The aim of this series is to determine at which share of S replaced by Te the formation energy of NbWS4 (single layer) reaches −0.855 eV/atom, within 0.040 eV/atom. Calculations with LDA in GPAW are used to answer this. It should be noted that results can be obtained only at 0, 25, 50, 75 and 100 %.

The initial run was made at 100 % and produced −0.220 eV/atom.
The first run used the setting at one end of the range, and its value came out too high. That leaves only the settings on one side, so 75 % is tried next. It gives −0.423 eV/atom.
On a straight-line estimate through the last two results, the target lies at about 22 %. The next run was therefore made at 25 %, the nearest possible setting, and gave −0.865 eV/atom.
This value agrees with the target of −0.855 eV/atom within the tolerance, and the search ends here.

The following table records each of these runs in the sequence in which it was performed.

| share replaced (%) | formation energy (eV/atom) |
|---|---|
| 100 | −0.220 |
| 75 | −0.423 |
| 25 | −0.865 |